**A crystal with the wanted Debye temperature among crystals of space group P1**

Goal: find which of 10 crystals of space group P1 has a Debye temperature of 271.2 K, within 8.0 K. Candidates are calculated one at a time with PET-MAD-S 1.6 in UPET 0.3.1.

Each candidate's mean atomic mass is known beforehand:

| candidate | mean atomic mass (u) |
|---|---|
| Al5InSbAs3P2 | 54.9 |
| In2Se2S | 83.9 |
| AlTlCu2SeS3 | 66.7 |
| Mg4Si3GeN8 | 22.9 |
| Li2ZnGeTe2Se2 | 70.6 |
| AlGaCu2SeS3 | 49.9 |
| Zn2Cd3HgTe6 | 119.5 |
| Al2Ga4As3P3 | 54.2 |
| Si2Sn2Se7S | 73.2 |
| AlInCu2SeS3 | 55.5 |

Among crystals of space group P1, a higher mean atomic mass has mostly gone with a lower Debye temperature in earlier results, and the choice follows this. We start with AlGaCu2SeS3. Its Debye temperature comes out as 338.1 K. The result is above the target, so the next candidate has a higher mean atomic mass. AlInCu2SeS3, at 55.5 u, gives 297.6 K. Above target. The next candidate, AlTlCu2SeS3, has a higher mean atomic mass of 66.7 u and gives 272.9 K. This crystal is therefore the one looked for. Search complete after three runs.